In this section I look among 12 crystals that contain lutetium for one whose band gap is 3.1 eV, to within 0.2 eV. Each candidate was calculated in turn with PBEsol, using VASP 6.6.1. Earlier calculations provide the volume per atom of every candidate, and I collect them here.

```
candidate	volume per atom (Å³)
CeLuMgGe2 (Cmmm)	21.750
GdLuO3 (P-3m1)	13.222
Lu4PN3 (Pm-3m)	14.943
LuPO4 (P2_1/c)	10.906
LuScC3N6 (Cm)	11.303
LuRu (CsCl type)	17.798
LiLu2AgS4 (Pm)	20.908
PrLuZnAg (P4mm)	22.179
Lu3AlO6 (Cm)	13.239
LuSc3N4 (P-43m)	14.761
LuScP2O8 (I-4m2)	10.975
LuZrHf2 (Pmm2)	22.856
```

My choice is guided by earlier results for crystals that contain lutetium, in which those with a larger volume per atom mostly show a smaller band gap.

A first calculation, for LuRu, gives 0.0 eV.

Too low. The next choice is therefore LuPO4, with a smaller volume per atom of 10.906 Å³. Its result is 5.6 eV.

From the last two results, a linear estimate gives a volume per atom of about 13.983 Å³ for the target. The candidate left with the closest volume per atom is Lu3AlO6 (13.239 Å³), and it gives 3.3 eV.

I stop here, since this crystal meets the target of 3.1 eV.